Which of the crystals that contain sodium comes closest to a target effective hole mass?

Calculations with PBE+D4 in CP2K, one candidate at a time, are used to find which of 12 crystals that contain sodium has an effective hole mass of 0.481 mₑ, within 0.100 mₑ.

We start from known values. The band gap of each candidate has been calculated before, and the table shows the results.

```
candidate   structure  band gap (eV)
NaAgO          I4/mmm            1.2
NaSrIn3P4       P-43m            0.3
NaBiO2           C2/c            0.9
RbNa3Br4        Pm-3m            3.6
NaIO3           P2_13            3.2
NaBrO3          P2_13            4.1
KNa2SbS4        I-42m            1.8
K2NaSbS4        I-42m            1.9
Na4SrTe2F2     P4/mmm            0.6
NaCaIn3P4       P-43m            0.6
Rb3NaBr4        Pm-3m            3.7
NaLiC2           Imm2            3.7
```

We can be guided by a trend seen before in crystals that contain sodium: those with a larger band gap mostly have a larger effective hole mass.

1. We start with NaIO3. The calculation gives 2.386 mₑ.
2. This is too high, so we turn to a crystal with a smaller band gap: K2NaSbS4, with 1.9 eV. It gives 1.354 mₑ.
3. A straight line through the last two results puts the target at a band gap of about 0.8 eV. Of the remaining crystals, NaBiO2 comes nearest (0.9 eV), and it gives 0.453 mₑ.

That matches the target of 0.481 mₑ, and the search is complete.